Which of 12 crystals of space group Pmn2_1 has a volume per atom of 14.08 Å³, within 0.20 Å³? The volume per atom is calculated with SevenNet-0 in SevenNet, one candidate at a time.

The following table gives the mean atomic mass of each candidate, known before the search.

```
candidate  mean atomic mass (u)
HfSnO4                       60
Pt2SiGe                     123
TaNbO4                       56
MnHO2                        22
CoCuSiGe                     56
CuAg2Sn                      99
HfNiSi2                      73
SnSiO4                       35
HfTiSi2                      71
Ni2SiGe                      55
NiPdGe2                      78
Pd2SiGe                      78
```

Previous results on crystals of space group Pmn2_1 indicate that the volume per atom is mostly larger when the mean atomic mass is higher. This trend directs the search. First, CoCuSiGe is calculated. Result: 13.26 Å³. This is too low, so the next candidate has a higher mean atomic mass: HfSnO4, with 60 u. It gives 12.66 Å³. Contrary to the rule of thumb, HfSnO4 lies further from the target. Factors other than the mean atomic mass play a part. The search goes on. Since the value is below the target, the search moves to a higher mean atomic mass. HfNiSi2, at 73 u, yields 14.13 Å³. This matches 14.08 Å³ within the tolerance. The search ends here.